The target is a lattice parameter a of 4.0161 Å for Hf2TiPb3O9 (P4/mmm), with a tolerance of 0.0040 Å. The setting varied is pressure, and each point is calculated with PBE in CP2K. Calculations are available only at 0, 4, 8 and 12 GPa.

Starting from 0 GPa gives 4.1035 Å.

The value so far is too high. Since pressure usually shortens the lattice parameters, the next run uses 8 GPa, which gives 4.0433 Å.

A straight line through the two latest results crosses the target at roughly 11.6 GPa. With 12 GPa as the nearest available setting, the run gives 4.0172 Å.

This meets the target within the tolerance, which ends the search.